Crystals that contain selenium screened for a target effective hole mass

Which of 10 crystals that contain selenium has an effective hole mass of 0.9 mₑ, within 0.1 mₑ? The effective hole mass is calculated with LAK in VASP, one candidate at a time. The calculations used structures previously relaxed with r2SCAN+D3(BJ).

Earlier calculations give the minimum direct gap of all candidates. They are collected in the following table.

| candidate | structure | minimum direct gap (eV) |
|---|---|---|
| Mo4Se5S3 | Cm | 1.6 |
| Sn3Se4S2 | P3m1 | 1.6 |
| Mo2TeSe2S | P2_1/m | 1.4 |
| BiSbTe2Se | R3m | 0.5 |
| GaInSe2 | R3m | 1.3 |
| ZrPtSn2Se8 | P2/m | 0.8 |
| ZrHfSnSe6 | P3m1 | 1.5 |
| W2TeSe3 | C2/m | 1.4 |
| ScSbTe2Se | R3m | 1.2 |
| Sn2Se3S | P2_1/m | 1.3 |

For crystals that contain selenium, a larger minimum direct gap has mostly been found together with a larger effective hole mass in earlier results. The next candidate was selected on this basis.

1. Starting with ZrPtSn2Se8, an effective hole mass of 0.5 mₑ is obtained.
2. Below target, hence a candidate with a larger minimum direct gap: GaInSe2 (minimum direct gap 1.3 eV) gives 0.3 mₑ.
3. Departure from the rule of thumb at GaInSe2: the result moved away from the target. More than the minimum direct gap is involved. The search is continued. Since the result is too low, Mo4Se5S3 follows, its minimum direct gap being larger at 1.6 eV. It gives 0.8 mₑ.

The crystal sought is therefore this one. No further candidates were examined.